Selecting from films that contain gallium by their electron affinities

Calculations with PBE0@PBE, carried out in GPAW 26.7.0 for one candidate after another, are used to find which of 12 films that contain gallium has an electron affinity of 3.887 eV within 0.050 eV. The structures used here are those obtained from a preceding relaxation with PBEsol. For every candidate the band gap is already known from earlier calculations. The table below collects these values.

| candidate | crystal structure | film | band gap (eV) |
|---|---|---|---|
| GaAl3N4(11-20) | P3m1 | 7.8 Å | 4.39 |
| Al2Ga5In3N10(11-20) | – | 8 Å, Al at the surface | 2.85 |
| GaPN2O(010) | Cm | 8.8 Å | 5.09 |
| Ga5SbAs4(100) | Imm2 | 4.1 Å | 2.71 |
| Li2Ga2S3O(11-20) | – | 8 Å, O at the surface | 4.16 |
| GaInS3(11-20) | R3c | 12.7 Å | 3.16 |
| Al2GaP3(11-20) | P3m1 | 7.7 Å | 2.64 |
| Al2GaBSb2As2(010) | Cm | 10.0 Å | 1.91 |
| Ga3AlN4(11-20) | P3m1 | 6.3 Å | 4.04 |
| AlGaSbAs(11-20) | R3m | 8.3 Å | 1.99 |
| GaInP2(110) | Pmn2_1 | 3.6 Å | 1.49 |
| Li3Al2GaO6(100) | C2/m | 13.0 Å | 4.91 |

Among films that contain gallium, a larger band gap has mostly gone together with a smaller electron affinity in earlier results, and the search makes use of this. For Al2GaP3(11-20), the first candidate, the calculation gives 3.787 eV. With the last value too low, AlGaSbAs(11-20) is taken next, as its band gap (1.99 eV) is smaller. The calculation yields 3.549 eV. The step to AlGaSbAs(11-20) did not bring the value closer to the target, despite the rule of thumb. Evidently the band gap is not the only factor, and the search proceeds. Being too low, the value points to a smaller band gap. Accordingly, GaInP2(110) (1.49 eV) is calculated next, giving 3.875 eV. With this result inside the tolerance, the search among the crystals stops here.